So for Co2W (cubic Laves), we're looking for the share of Co replaced by Ir where the maximum atomic spin moment comes out at 0.90 μB, within 0.02 μB. The runs are PBEsol, done in the unnamed code. We can't pick any setting we like. We can run at 0, 25, 50 and 75 %, and only there.

We start at 0 %. That gives 0.21 μB. The first run used the extreme setting. Its value came out too low. That leaves one direction. We try 50 % and get 0.85 μB.

Still short of the target. We go further, to 75 %. There it's 0.89 μB. That is within the tolerance. We stop here.

Let's put all the runs in one table, first to last.

| share replaced (%) | max. spin moment of an atom (μB) |
|---|---|
| 0 | 0.21 |
| 50 | 0.85 |
| 75 | 0.89 |